Mean nearest-neighbour distance of MoTeSe (P6_3mc) as a function of biaxial strain in the (0001) plane

For MoTeSe (P6_3mc), the aim is a mean nearest-neighbour distance of 2.5951 Å within 0.0010 Å, reached by varying the biaxial strain in the (0001) plane. The runs use LDA in CP2K. Calculations are available only at the settings -1.6, -0.8, 0, +0.8 and +1.6 %.

Starting at 0 %, the calculation returns 2.5838 Å. The value obtained so far is too low. Since stretching a crystal usually moves its atoms apart, the next run uses +0.8 %, which gives 2.5893 Å.

By a linear estimate through the last two points, the target lies at about +1.64 %. The next run therefore uses +1.6 % and gives 2.5950 Å. This is within the tolerance, and the search ends after three runs.

The table below collects the runs described above in chronological order.

```
strain (%)	mean nearest-neighbour distance (Å)
0	2.5838
0.8	2.5893
1.6	2.5950
```